Which share of Ca replaced by Ge gives CaSnO2 (P4mm) the wanted lattice parameter a

Runs with PBEsol in the unnamed plane-wave code determine at which share of Ca replaced by Ge the lattice parameter a of CaSnO2 (P4mm) equals 3.9173 Å, within 0.0100 Å. The search is limited to the settings 0, 33.3, 66.7 and 100 %.

The search begins at 100 %, with a result of 3.6853 Å. The opening run at the extreme setting falls short of the target. This leaves settings on one side only, and 66.7 % comes next, with a result of 3.7466 Å. We keep the direction and extend the step to 33.3 %. The result is 3.8164 Å. The direction is right, the step too small. A run further on, at 0 %, yields 3.9222 Å. With the result inside the tolerance around the target of 3.9173 Å, the search finishes after four runs. Interpolated between the runs, exactly 3.9173 Å lies at roughly 1.5 %.